## Selection of a crystal with a target entropy at 298 K from crystals of the NiAs type

The question addressed here is which of 10 crystals of the NiAs type has an entropy at 298 K of 45 J/(K·mol of atoms), within 1 J/(K·mol of atoms). The entropy at 298 K is calculated with PET-OMAD-S in UPET, one candidate at a time. The following table gives the mean atomic mass of every candidate, which is known in advance.

| candidate | mean atomic mass (u) |
|---|---|
| AlAg | 67 |
| InAs | 95 |
| VAs | 63 |
| GaAs | 72 |
| CdS | 72 |
| RhBi | 156 |
| NbC | 52 |
| NbN | 53 |
| PtSn | 157 |
| VP | 41 |

The choice is guided by earlier results for crystals of the NiAs type, in which those with a higher mean atomic mass mostly also have a higher entropy at 298 K.

For GaAs, the first candidate, the calculated entropy at 298 K is 43 J/(K·mol of atoms). The result lies below the target. Moving to a higher mean atomic mass, the next candidate is InAs, at 95 u, and it gives 45 J/(K·mol of atoms). This crystal is therefore the one sought, and the search ends.